# Reaching a target isotopically pure lattice thermal conductivity at 300 K in SrO (rock salt) by adjusting the pressure

Which pressure gives SrO (rock salt) an isotopically pure lattice thermal conductivity at 300 K of 12 W/(m K), within 1 W/(m K)? Calculations with PBEsol, carried out in VASP 6.6.1, settle this. Calculations are available only at 0, 3, 6 and 12 GPa.

A first run at 12 GPa gives 32 W/(m K).

The first run used an extreme setting, and its value was too high. Only settings on one side therefore remain. The next run uses 3 GPa. It gives 18 W/(m K).

The last two runs define a straight line that meets the target at roughly -0.9 GPa. The setting 0 GPa lies closest to this. It gives 12 W/(m K).

This lies within the tolerance of the target, and the search ends.

The following table summarizes every run in chronological order.

| pressure (GPa) | lattice thermal conductivity at 300 K, single isotopes (W/(m K)) |
|---|---|
| 12 | 32 |
| 3 | 18 |
| 0 | 12 |